The question is which strain along [010] under uniaxial stress brings the uniaxial stress of CrWN2 (Pmm2) to 5.6 GPa, within 1.0 GPa. Each run uses PBE in SIESTA. Runs can be made at -2, -1, +1 and +2 % and at no other settings.

A first calculation at +2 % yields 11.2 GPa. Because more stretching needs more tensile stress, a value that is too high points to +1 %. That setting gives 5.8 GPa. That is close enough to 5.6 GPa, within tolerance, so no further run is made.